Among 15 crystals that contain selenium, the aim is to find one whose mean nearest-neighbour distance equals 2.4972 Å to within 0.0300 Å. Candidates are calculated one after another with LDA in CP2K.

The table below lists each candidate together with its mean atomic mass, which is known beforehand.

| candidate | structure | mean atomic mass (u) |
|---|---|---|
| Ga3Te2Se | C2/m | 91 |
| ZnSe2C2 | Pc | 49 |
| Ge2SeS | R-3m | 64 |
| Sn4TeSe2S | Pmmm | 99 |
| Ga2SeS | Cm | 63 |
| Ga4TeSe2S | R3m | 75 |
| Sn6Te5Se | C2/m | 119 |
| Cd2TeSe | Pmn2_1 | 108 |
| Sb2Se3 | C2/m | 96 |
| Na4SeS | P4/mmm | 34 |
| MgZn3Te2Se2 | P3m1 | 79 |
| Zn2SeO | P-4m2 | 56 |
| Mg6Te2SeS3 | Pmm2 | 48 |
| GaSbTe2Se | R3m | 105 |
| MgHgSe2 | R3m | 96 |

Among crystals that contain selenium, a higher mean atomic mass mostly goes with a larger mean nearest-neighbour distance, according to earlier results. The search makes use of this. The search starts with GaSbTe2Se, whose mean nearest-neighbour distance comes out as 2.8249 Å. Because the result is too high, MgZn3Te2Se2 is calculated next. Its mean atomic mass of 79 u is lower, and it yields 2.5110 Å. This crystal fulfils the condition, which concludes the search.